Among 12 crystals of space group P4/mmm, one with a mean nearest-neighbour distance of 2.1282 Å, within 0.0300 Å, was to be found. Candidates were calculated one at a time with PET-OMAD-S in UPET.

For each candidate, the mean atomic mass, which was known beforehand, is given in the following table.

| candidate | mean atomic mass (u) |
|---|---|
| TiGaN2 | 36 |
| AlCuRh2 | 74 |
| TiAl6Mo | 38 |
| CsPbI2Cl | 126 |
| CaCdO2 | 46 |
| SrAuO2 | 79 |
| VWSi4 | 58 |
| BaSrTi2O6 | 42 |
| SrCdO2 | 58 |
| MgCdO2 | 42 |
| Al5Ag3 | 57 |
| Ca2ScNbO6 | 31 |

For crystals of space group P4/mmm, a higher mean atomic mass has been found in earlier results to go mostly with a larger mean nearest-neighbour distance. The choice was guided by this.

For VWSi4, the first candidate, the mean nearest-neighbour distance came out as 2.5375 Å. Too high a result was obtained, and the next candidate, Ca2ScNbO6, was picked for its lower mean atomic mass of 31 u. Its result is 2.0993 Å. This crystal is therefore the one that was looked for, and the search was ended there.